## Finding the biaxial strain in the (001) plane at which RuS2 (Pa-3) reaches a wanted mean nearest-neighbour distance

For RuS2 (Pa-3), we ask which biaxial strain in the (001) plane gives a mean nearest-neighbour distance of 2.247 Å, with a tolerance of 0.002 Å, and answer it with PET-OMat-S runs in UPET 0.3.1. Runs can be performed at -1.5, -0.75, 0, +0.75 and +1.5 %, but not at any intermediate setting.

Starting at +0.75 %, we obtain 2.266 Å. Given that stretching a crystal usually moves its atoms apart, we step from a result that is too high to -0.75 %. There we find 2.248 Å. The result falls within the tolerance, and no further runs are needed.